The question here is which of 9 crystals that contain lithium has a Young's modulus of 36.8 GPa, within 3.0 GPa. The Young's modulus is calculated with MACE-MPA-0 in MACE 0.3.16, one candidate at a time.

Earlier calculations give the formation energy for every candidate, as shown in the following table.

```
candidate   structure  formation energy (eV/atom)
NaLi3Cu4O4       Imm2                     -1.1982
LiTaNbAgO6         R3                     -2.3874
Li4Co3MoP4       Amm2                     -0.6372
Li2ZnSeO       P4/mmm                     -1.3475
NaLiMn4S8       F-43m                     -0.7052
Li4Zn4As3P      P-43m                     -0.5272
Sr4LiMg          I422                     -0.0063
Li4GaAu2Pb        R3m                     -0.4579
RbLiTi4O8       F-43m                     -2.7444
```

The choice is guided by what earlier results show for crystals that contain lithium: where the formation energy is higher, the Young's modulus is mostly lower.

1. For the first candidate, NaLi3Cu4O4, the Young's modulus comes out as 71.7 GPa.
2. Since the result exceeds the target, the next choice is Li4GaAu2Pb, whose formation energy of -0.4579 eV/atom is higher. It yields 54.0 GPa.
3. The result lies above the target, so the search moves to a higher formation energy. Sr4LiMg, at -0.0063 eV/atom, gives 21.5 GPa.

No candidate was found. Going by the results collected and the rule used to choose candidates, a crystal that meets the target would have a formation energy between -0.4579 eV/atom and -0.0063 eV/atom. None of the candidates still untried falls there. The best result, 21.5 GPa, belongs to Sr4LiMg.